### Finding a desired Debye temperature among crystals with the Heusler structure

Target: a Debye temperature of 259.38 K, within 9.00 K. Candidates: 9 crystals with the Heusler structure. Method: optB88-vdW in VASP, one candidate per run. The volume per atom of the candidates, from earlier calculations, is listed below.

```
candidate  volume per atom (Å³)
Al2CoPt                   13.28
TaNbW2                    16.97
TiTaW2                    16.51
Al2CoNi                   11.82
NbAlRu2                   14.78
LiAlAg2                   15.82
Mg2AuAs                   18.88
TaAlRu2                   14.77
Li2TiAl                   14.75
```

For crystals with the Heusler structure, volume per atom and Debye temperature mostly move in opposite directions in earlier results. A larger volume per atom therefore suggests a lower Debye temperature.

First, Al2CoNi: the Debye temperature is 460.21 K.

Too high, so a crystal with a larger volume per atom is tried: LiAlAg2, at 15.82 Å³, which gives 294.31 K.

By a straight line through the last two points, the target lies near a volume per atom of 16.66 Å³. We take TiTaW2, with 16.51 Å³, and obtain 261.22 K.

This is the crystal sought. In total, three runs were made.